We now ask at which isotropic strain the pressure of InN (wurtzite) reaches 32.1 GPa, to within 1.0 GPa, and we answer this with calculations using PBE in the unnamed plane-wave code. The calculations, however, can be carried out only at -5.62, -4.52, -2.54, -1.99 and -1.1 %, so any answer has to come from among these settings.

Our first run is made at -1.1 % and returns 4.4 GPa. So far the result is too low. Physics tells us that compressing the lattice raises the pressure, and following that hint we move to -1.99 %, where the value comes out at 8.5 GPa. The direction was right and the step too short, so we continue to -4.52 % and find 23.3 GPa. A straight line through the last two runs reaches the target at about -6.02 %. The nearest available setting is -5.62 %, which gives 31.6 GPa. Since this is within the tolerance of the target, the search ends at this point.